To find the pressure at which the minimum optical phonon frequency of BN (R3m) comes to 618.5 cm⁻¹ (within 1.0 cm⁻¹), I ran GFN1-xTB calculations in tblite 0.8.0. Runs were only possible at 0, 1.5, 3 and 4.5 GPa, so the answer is limited to those points.

The first run, at 4.5 GPa, gives 610.9 cm⁻¹. With the first run at the end of the range already too low, the search could only move one way. Running 1.5 GPa gave 626.4 cm⁻¹.

Based on a straight line through the previous two runs, about 3.0 GPa should do it. Running at 3 GPa, the nearest option, gives 618.7 cm⁻¹. Close enough: the result is within tolerance, and three runs were needed in total.